The task is to pick out, from 10 crystals of space group I4/mmm that contain tin, a crystal whose elastic constant C13 is 76 GPa within 3 GPa. Candidates are run one after another with PET-OMAD-S in UPET 0.3.1.

Previously calculated formation energy per candidate:

| candidate | formation energy (eV/atom) |
|---|---|
| SnPb4Se5 | -0.51 |
| SnPb2SeS2 | -0.51 |
| Cd2SnS3 | -0.51 |
| In2AgSn2 | 0.00 |
| In2CuSn2 | 0.05 |
| In2AuSn2 | -0.05 |
| AgAuSn | -0.13 |
| Cs2Mg5Sn3 | -0.25 |
| Cd2SnSe3 | -0.46 |
| Au2Sn | -0.10 |

For crystals of space group I4/mmm that contain tin, a higher formation energy has mostly gone with a higher elastic constant C13 in earlier results. This guides the choice here. The first crystal calculated is Cd2SnS3, giving 42 GPa. That is below the target. Moved to a higher formation energy with AgAuSn, at -0.13 eV/atom. Result: 76 GPa. Match found: this is the crystal that was looked for. Search closed.